Which of 12 crystals that contain lithium reaches a minimum direct gap of 3.4 eV, within 0.2 eV? To answer this, the minimum direct gap is calculated with PBE in GPAW 26.7.0, one candidate after another. The geometries were not relaxed anew here, but taken from an earlier relaxation with PBEsol.

For all candidates the mean atomic mass is known in advance, as the following table shows.

| candidate | structure | mean atomic mass (u) |
|---|---|---|
| LiGaO2 | P4_12_12 | 27 |
| NaLiBi2O6 | R3 | 54 |
| NaLi3H8N4 | C2 | 7 |
| Li8GeO6 | P6_3cm | 15 |
| NaLi2F3 | P2/m | 16 |
| LiI | wurtzite | 67 |
| Na2Li2Ta3NbO12 | R3 | 44 |
| LiSbTeO | R3m | 68 |
| LiTa2CuO6 | R32 | 53 |
| LiBeBO3 | P-1 | 12 |
| LiCuI2 | Pmn2_1 | 81 |
| LiScTe2 | R3m | 77 |

Among crystals that contain lithium, a higher mean atomic mass has mostly gone together with a smaller minimum direct gap in earlier results, which provides a guide for the search.

1. Starting with LiBeBO3, the calculation gives a minimum direct gap of 6.5 eV.
2. The result lies above the target, so the next candidate should have a higher mean atomic mass. This is LiTa2CuO6, whose mean atomic mass is 53 u, and it yields 0.9 eV.
3. The last two results, joined by a straight line, point to a mean atomic mass of about 35 u. The search therefore continues with LiGaO2, whose mean atomic mass of 27 u is the closest among those left, and obtains 3.4 eV.

The search therefore ends with this crystal, which matches the target of 3.4 eV after three runs.